Minimum optical phonon frequency of LaAgO2 (R-3m) as a function of strain along [0001] under uniaxial stress

Goal: find the strain along [0001] under uniaxial stress at which LaAgO2 (R-3m) has a minimum optical phonon frequency of 75.9 cm⁻¹, within 1.0 cm⁻¹. We use PET-OMAD-S calculations in UPET. The data set covers -2, -1, 0, +1 and +2 % and no other settings.

First run: at 0 %, 84.3 cm⁻¹.
Too high. A single run gives no direction, so we try +1 %. The result is 76.1 cm⁻¹.
That is within the tolerance. In total the search took two runs.